Among 9 crystals of space group Pm-3m that contain bromine, the one with a transverse speed of sound of 1.346 km/s is to be found, to within 0.050 km/s. The candidates are calculated one at a time in Quantum ESPRESSO with PBEsol.

The following table lists the mean atomic mass of each candidate, which is already known.

```
candidate  mean atomic mass (u)
KNa3Br4                    53.5
KLi3Br4                    47.4
RbK3Br4                    65.3
Ca3AsBr3                   62.1
Li4BrCl3                   26.8
CsK3Br4                    71.2
Li4IBr3                    49.3
Rb3AgBr4                   85.5
Cs3LiBr4                   90.7
```

In earlier results for crystals of space group Pm-3m that contain bromine, crystals with a higher mean atomic mass mostly showed a lower transverse speed of sound. Candidates are therefore picked with this trend in mind.

The calculation is first made for KLi3Br4, giving 2.034 km/s.

A higher mean atomic mass should bring the value down, so RbK3Br4 is chosen, with 65.3 u. Its result is 1.621 km/s.

The next candidate is chosen with a straight line through the last two results, which meets the target at a mean atomic mass of about 77.2 u. This is closest to CsK3Br4 (71.2 u), which gives 1.526 km/s.

From the last two results, a straight line suggests a mean atomic mass of about 82.4 u. The candidate closest to this is Rb3AgBr4, with 85.5 u, and a value of 1.386 km/s is found.

Since the result is close enough to the target, 1.346 km/s, this crystal is taken as the answer.